The task was to identify which of 11 crystals that contain tin has a band gap of 2.03 eV within 0.09 eV. The band gap was computed successively for individual candidates with LDA in ABINIT 10.8.3. The structures entering these calculations had been optimized with r2SCAN. The known values of the mean atomic mass for the candidates are given in the following table.

| candidate | structure | mean atomic mass (u) |
|---|---|---|
| BaSnO3 | R-3 | 61 |
| CsSnP | P6_3mc | 94 |
| SnO | rock salt | 67 |
| LiPt2Sn | P6_3/mmc | 129 |
| Ba2TiSnO6 | Amm2 | 54 |
| SrGaSnH | P3m1 | 69 |
| Li2SnN2 | P-3m1 | 32 |
| Si3Ge3SnC | P3m1 | 54 |
| TaSn2B | P3m1 | 107 |
| SnSiO4 | P321 | 35 |
| ZnSnP2 | P-4m2 | 62 |

Earlier results establish a tendency within crystals that contain tin: those with a higher mean atomic mass mostly have a smaller band gap. The candidates were chosen with this in mind.

1. The first candidate, Si3Ge3SnC, gives a band gap of 0.00 eV.
2. Since the result is too low, Li2SnN2, whose mean atomic mass is lower at 32 u, was calculated next, giving 2.06 eV.

This crystal thus satisfies the target of 2.03 eV within the tolerance and is the one sought.